Among 11 crystals that contain scandium, we look for one with a formation energy of -1.2730 eV/atom, within 0.0900 eV/atom, calculating each candidate separately with MACE-MPA-0 in MACE 0.3.16. Below, the mean nearest-neighbour distance of each candidate is given as found in earlier calculations.

```
candidate	mean nearest-neighbour distance (Å)
ScCo3C (Pm-3m)	2.0526
ScBO3 (R-3c)	1.5390
K2ScTa2O8 (P4/mmm)	2.2194
YScN2 (C2/m)	2.3080
Sc3Ga2N5 (Immm)	2.1607
ScNb (WC type)	3.0431
Sc2SnPbO6 (R-3)	2.1178
Y2Sc3Al3N8 (Cm)	2.0739
ScBSO2 (Cc)	1.6170
Sc2GeS4 (I-4m2)	2.5672
ScAlCO (P6_3mc)	1.9519
```

Among crystals that contain scandium, a larger mean nearest-neighbour distance mostly goes with a higher formation energy, according to earlier results. The search uses this to choose the next candidate.

The first candidate is K2ScTa2O8, and its formation energy comes out as -2.4985 eV/atom. Too low. A larger mean nearest-neighbour distance should help, so Sc2GeS4 (2.5672 Å) comes next and yields -1.3323 eV/atom. This crystal is the one that was looked for, and the search ends here.